The aim is to find the share of Se replaced by I at which the lattice parameter c of CdSe (wurtzite) equals 7.570 Å to within 0.020 Å. Calculations were performed with SevenNet-0 in SevenNet. The computed settings are restricted to 0, 5.56, 12.5 and 25 %.

A first run was made at 12.5 %. It gives 7.328 Å.

This is below the target. A single run does not show which direction to take, so a second run was made at 25 %, giving 7.570 Å. With this result inside the tolerance, the search is complete. It required two runs.